### Locating a target density for CoAg (R-3m) by scanning the biaxial strain in the (0001) plane

Using the unnamed code at the r2SCAN level, we search for the biaxial strain in the (0001) plane that brings the density of CoAg (R-3m) to 9.750 g/cm³ within 0.020 g/cm³. Within this study, simulations are restricted to -0.8, 0, +0.8 and +1.6 %.

At 0 %, the initial calculation yields 9.642 g/cm³.

The value so far is too low. Since stretching a crystal usually lowers its density, the next run uses −0.8 % and gives 9.750 g/cm³.

Since this matches the target of 9.750 g/cm³ within the tolerance, no further runs are needed.